The mean nearest-neighbour distance of CoNiSiGe (P2_1) is to be brought to 2.3311 Å, within 0.0010 Å, by adjusting the strain along [100] under uniaxial stress. Each setting is calculated with PET-OMat-S using UPET. Calculations are available only at the following settings: -2.4, -1.2, 0, +1.2 and +2.4 %.

At 0 %, the first run yields 2.3473 Å. It is known that stretching a crystal usually moves its atoms apart. With the current value too high, the next run therefore uses -2.4 % and returns 2.3305 Å. This is within the tolerance, and the search ends after two runs.